# Finding the pressure at which GaSbTeS2 (Imm2) attains a target mean nearest-neighbour distance

At what pressure does the mean nearest-neighbour distance of GaSbTeS2 (Imm2) come to 2.4337 Å, within 0.0002 Å? Calculations with r2SCAN in VASP provide the answer. Only a fixed set of settings could be run, namely 0, 1, 2, 3 and 4 GPa.

My first calculation was made at 0 GPa and gave 2.4411 Å.

The last result was too high, and because pressure usually brings the atoms closer together, the following run used 2 GPa. It returned 2.4341 Å.

The change was in the right direction but too small. A run at 4 GPa gave 2.4324 Å.

Because the target lies between the results for 2 GPa and 4 GPa, the next setting was 3 GPa, giving 2.4331 Å.

This search found no suitable setting. For the neighbouring settings 2 GPa and 3 GPa, the results lie on either side of 2.4337 Å, each outside the tolerance. I take 2 GPa, at 2.4341 Å, as the closest, and linear interpolation suggests about 2.4 GPa.